We look for the pressure that gives MgGeO3 (R-3) an elastic constant C13 of 125 GPa, within 3 GPa, using PBEsol calculations in VASP. The available runs cover 0, 4, 8 and 12 GPa and nothing in between.

At 8 GPa, the first calculation yields 118 GPa. That is too low, and a single run does not show which way to go, so a second run follows at 0 GPa. It gives 84 GPa. That step went the wrong way, so the next run lies on the other side, at 12 GPa. It gives 134 GPa. The search ends without a match. The target, 125 GPa, falls between the results for 8 GPa and 12 GPa, two adjacent settings, yet both miss it by more than the tolerance. The nearest result is 118 GPa, from 8 GPa. Drawing a straight line between the two results puts the target at roughly 9.8 GPa.

For reference, the runs appear below in the sequence in which they were made.

| pressure (GPa) | C13 (GPa) |
|---|---|
| 8 | 118 |
| 0 | 84 |
| 12 | 134 |